The aim is to find, among 12 crystals of space group I4/m, one with a band gap of 3.65 eV, to within 0.10 eV. Candidates are calculated one after another with mBJ, using VASP 6.6.1. The crystal structures were relaxed beforehand with r2SCAN, a different method from the one used for these values. The table below gives the known mean atomic mass of each candidate.

| candidate | mean atomic mass (u) |
|---|---|
| Sr2ZrTiO6 | 41 |
| Lu2ScAlO6 | 52 |
| Sr2SnPbO6 | 60 |
| ZrSnPb2O6 | 72 |
| Tl2TeS4 | 95 |
| Ca2NbBiO6 | 48 |
| Sr2NbBiO6 | 57 |
| Ba2NbBiO6 | 67 |
| In2TeS4 | 69 |
| Sr2HfSnO6 | 57 |
| PbZrO3 | 69 |
| Ca2ZrSnO6 | 39 |

Among crystals of space group I4/m, a higher mean atomic mass has mostly gone with a smaller band gap in earlier results. The search uses this to pick candidates. First calculated: Sr2SnPbO6, giving 1.86 eV. Too low, so a lower mean atomic mass is wanted next. Sr2ZrTiO6, with 41 u, gives 3.59 eV. The result is within the tolerance. This is the crystal we were searching for.